Sr2ScTaO6 (P4/mmm): the strain along [001] under uniaxial stress that gives a chosen volume per atom

Goal: the strain along [001] under uniaxial stress at which the volume per atom of Sr2ScTaO6 (P4/mmm) reaches 13.193 Å³, within 0.007 Å³. Calculations use PBEsol in Quantum ESPRESSO. Calculations can be done for 0, +0.5, +1 and +1.5 % and for no other settings.

At 0 %, the first calculation gives 13.155 Å³. Current value: too low. Since stretching a crystal usually gives it more volume, the search moves toward +1 %. The run at +1 % gives 13.241 Å³. Drawing a straight line through the two latest runs points to about +0.44 %. So the next run is at +0.5 %, which gives 13.197 Å³. This lies within the tolerance. The search ends.